The task is to find, among 13 crystals of space group C222 that contain oxygen, a crystal with a lattice parameter a of 5.2167 Å, within 0.0200 Å. Each candidate is calculated in turn with WC in SIESTA. The candidates and their mean atomic mass, which is known in advance, are as follows.

| candidate | mean atomic mass (u) |
|---|---|
| TiNb3O8 | 37.88 |
| Ti2SnO6 | 34.49 |
| Zr3HfO8 | 48.35 |
| TaNb3O8 | 48.97 |
| HfSi2O6 | 36.74 |
| HfNb3O8 | 48.77 |
| Si2GeO6 | 24.98 |
| Ti2GeO6 | 29.37 |
| HfTi3O8 | 37.51 |
| Ti2NbVO8 | 30.63 |
| GeC2O6 | 21.41 |
| Nb3VO8 | 38.14 |
| Zr2HfTiO8 | 44.73 |

In earlier results for crystals of space group C222 that contain oxygen, mean atomic mass and lattice parameter a mostly rise together: a higher mean atomic mass tends to mean a larger lattice parameter a. For Zr3HfO8, the first candidate, we obtain 5.6593 Å. Too high. We move to HfSi2O6, whose mean atomic mass is lower at 36.74 u, and get 5.2051 Å. That lies close enough to 5.2167 Å, so this is the crystal the search was meant to find.